# A target band gap among crystals that contain selenium

This section seeks, among 16 crystals that contain selenium, one whose band gap is 0.386 eV within 0.040 eV. Each candidate is calculated in turn with PBE in Quantum ESPRESSO 7.5.

Earlier calculations give the formation energy of each candidate, as listed below.

```
candidate       structure  formation energy (eV/atom)
NaLiHf4Cu2Se10       Amm2                     −1.1575
HgPbSe2            I4/mcm                     −0.2306
Mg3Cd3Se2S4          P3m1                     −0.9897
VCu3SeS3              R3m                     −0.5876
Cd6TeSe2S3           P31m                     −0.5818
Pb4Se3S             Pm-3m                     −0.5508
CaNb2Se6         P4_2/mnm                     −0.8158
FeMo6Se8              R-3                     −0.4052
MgZnCd2Se4             Pc                     −0.7824
Zn3Cd3Se2S4          P3m1                     −0.6684
Mg6ZnSe7             R-3m                     −1.1106
InAgSe2            P4/mmm                     −0.2839
PtSnSe              P2_13                     −0.5534
Y2Te2Se             P-6m2                     −1.3847
AlInCu2Se4          P-3m1                     −0.3556
In2CuAgSe4            I-4                     −0.4256
```

The choice of the next candidate draws on earlier results for crystals that contain selenium: there, a higher formation energy mostly accompanies a smaller band gap.

1. For Pb4Se3S, the first candidate, the band gap comes out as 0.328 eV.
2. Since the value is too low, a crystal with a lower formation energy is chosen next. This is Cd6TeSe2S3, with −0.5818 eV/atom, and it gives 0.478 eV.
3. Too high a result points to a higher formation energy, and PtSnSe, at −0.5534 eV/atom, is calculated next, yielding 0.376 eV.

Since the result is close enough to the target of 0.386 eV, this is the crystal sought, found after three runs.